**Finding a target band gap among crystals that contain tin**

Using PBE in the unnamed code, I calculate the band gap of 10 crystals that contain tin one by one until one comes to 1.6 eV, within 0.1 eV. Here is the mean nearest-neighbour distance of each candidate, as known from previous calculations.

```
candidate   structure  mean nearest-neighbour distance (Å)
SrSnO3           Cmcm                               2.1936
Si7SnC8           R3m                               1.9034
Cu2AuSn3           Cm                               2.6464
Sn2PbP2         P-4m2                               2.8333
SiSn3C4         P-43m                               2.0342
SiGe4Sn3           Cm                               2.5460
Sn2TeS         P4/mmm                               3.0817
Si8GeSn2C5       P3m1                               2.0367
GeSnC14         P-4m2                               1.6721
ZrSn3S8          R-3m                               2.5996
```

I choose the candidates using a trend from earlier results: among crystals that contain tin, the band gap is mostly smaller where the mean nearest-neighbour distance is larger. Starting with Sn2PbP2, I find 0.0 eV. The result is below the target. I therefore choose SiSn3C4, with a smaller mean nearest-neighbour distance of 2.0342 Å, and get 1.6 eV. So this crystal is the one I wanted, and I stop here.